There are 14 crystals of four elements to choose from. We look for one with a maximum zone-centre phonon frequency without LO shift of 632 cm⁻¹, within 20 cm⁻¹. The maximum zone-centre phonon frequency without LO shift is calculated with PET-OMat-S in UPET 0.3.1, one candidate at a time. The following table gives the known mean atomic mass of every candidate.

```
candidate    structure  mean atomic mass (u)
Zn6Te2SeS3        P3m1                    69
Ti2Pt2Si3Ge         Pm                    80
CoPtSi2Ge2        R-3m                    76
ZrNiSiGe        Pmn2_1                    63
CoCuAgSn         F-43m                    87
CuPtIrRu          P4mm                   138
Sr2NbInS6         Pmm2                    58
BaRu2Sb2S       P4/mmm                   103
In2GeTe2S2        Imm2                    89
CoNi3SiGe         P3m1                    56
Ca3Ag3BiP2         P-6                    79
Mn6Ga2CN        P4/mmm                    50
ZnCoSiO4          Imma                    31
Be5Hg2TeS6         R3m                    55
```

For crystals of four elements, earlier results link two properties. A higher mean atomic mass mostly comes with a lower maximum zone-centre phonon frequency without LO shift. We pick candidates with this in mind.

The first calculation is for In2GeTe2S2. It gives 266 cm⁻¹. This is too low. So we pick a crystal with a lower mean atomic mass: ZnCoSiO4, with 31 u. It gives 719 cm⁻¹. Draw a straight line through the last two points. It meets the target at a mean atomic mass of about 42 u. We take Mn6Ga2CN, with 50 u, which gives 711 cm⁻¹. We are above the target. Next is ZrNiSiGe, with a higher mean atomic mass of 63 u. Its result is 344 cm⁻¹. The last two results give a linear estimate. The target should lie at a mean atomic mass of about 53 u. Among those left, Be5Hg2TeS6 is closest at 55 u. It yields 629 cm⁻¹. This crystal meets the tolerance. The search ends after five runs.